The target is a maximum gap near the Fermi level of 0.56 eV, with a tolerance of 0.02 eV. There are 11 vanadium-doped crystals to choose from. We calculate them one at a time, with rVV10 in the unnamed plane-wave code.

We already know the distance to the site's neighbours for every candidate from earlier calculations. Here they are.

| candidate | crystal structure | defect | mean distance to neighbours (Å) |
|---|---|---|---|
| WMoTe4 | Cm | V-doped, cell of 36 atoms | 2.724 |
| WMo2Te4Se2 | P-6m2 | V-doped, cell of 36 atoms | 2.566 |
| W4Te3Se5 | Pm | V-doped, cell of 24 atoms | 2.593 |
| SiS2 | Ibam | V-doped, cell of 36 atoms | 2.230 |
| W2TeSe3 | Imm2 | V-doped, cell of 24 atoms | 2.538 |
| SiSe2 | Ibam | V-doped, cell of 36 atoms | 2.367 |
| Sb2S3 | Pnma | V-doped, cell of 40 atoms | 2.497 |
| W3MoS8 | P-6m2 | V-doped, cell of 48 atoms | 2.379 |
| WMoTe3S | P3m1 | V-doped, cell of 24 atoms | 2.702 |
| MoS2 | P6_3/mmc | V-doped, cell of 24 atoms | 2.381 |
| WMoO6 | Pm | V-doped, cell of 32 atoms | 1.861 |

Earlier results for vanadium-doped crystals show a trend. Those with a larger distance to the site's neighbours mostly have a smaller maximum gap near the Fermi level. We use this to guide our choice. Our first choice is V-doped WMoTe3S. For it we obtain 0.24 eV. The target is higher than this. We move to a crystal with a smaller distance to the site's neighbours. That is V-doped SiSe2, at 2.367 Å. The result is 0.67 eV. A straight line through the last two results puts the target at a distance to the site's neighbours of about 2.453 Å. Of the remaining candidates, V-doped Sb2S3 comes nearest (2.497 Å), and it gives 0.31 eV. A linear estimate from the last two results places the target near a distance to the site's neighbours of 2.407 Å. The closest remaining candidate is V-doped MoS2, at 2.381 Å, giving 0.55 eV. So this crystal matches the target of 0.56 eV. We can stop the search now.